Tuning the density of Al4GaInAs6 (C222) by biaxial strain in the (001) plane

At which biaxial strain in the (001) plane does Al4GaInAs6 (C222) reach a density of 4.37 g/cm³, within 0.01 g/cm³? We determine this by PBEsol calculations with GPAW. In this protocol, the allowed settings are fixed to -1.2, 0, +1.2 and +2.4 %. Intermediate settings cannot be run.

At 0 %, the first calculation gives 4.33 g/cm³. Known from physics: stretching a crystal usually lowers its density. With the current value too low, the search moves to -1.2 % and obtains 4.38 g/cm³. That meets the target of 4.37 g/cm³: at -1.2 % the result is 4.38 g/cm³. The search took two runs. Between the runs, an interpolation puts the exact target of 4.37 g/cm³ near -0.96 %.